### Search over biaxial strain in the (10-10) plane for a specified in-plane stress of LiNbO2 (P6_3/mmc)

We require the biaxial strain in the (10-10) plane that brings the in-plane stress of LiNbO2 (P6_3/mmc) to 6.927 GPa (tolerance 0.700 GPa). Runs were made with the unnamed plane-wave code at the PBEsol level. Runs are limited to -2, -1, +1 and +2 %, and no intermediate settings are available.

Starting at -2 %, the value obtained is -7.969 GPa. With the current result too low, the search moves to +1 %, because more stretching needs more tensile stress. The new value is 3.451 GPa. The last two runs, joined by a straight line, point to about +1.9 %. The run at +2 %, the nearest available, gives 6.569 GPa. That lies within tolerance, and no further runs are needed.